### The lattice parameter c of MnCoSb2As2 (Pm) as a function of pressure

At which pressure does the lattice parameter c of MnCoSb2As2 (Pm) come to 6.1251 Å, within 0.0100 Å? We answer this with calculations using PBE in VASP. Calculations were possible only at 0, 4, 8, 12 and 16 GPa.

Starting with 0 GPa, we get 6.2836 Å.

The value so far is too high. Since pressure usually shortens the lattice parameters, the next setting should lie on the side that corrects this, so we try 4 GPa, which gives 6.2222 Å.

A straight line through the last two runs reaches the target at about 10.3 GPa. The nearest available setting is 12 GPa, which gives 6.1193 Å.

The result is within the tolerance, so the search is complete after three runs in total.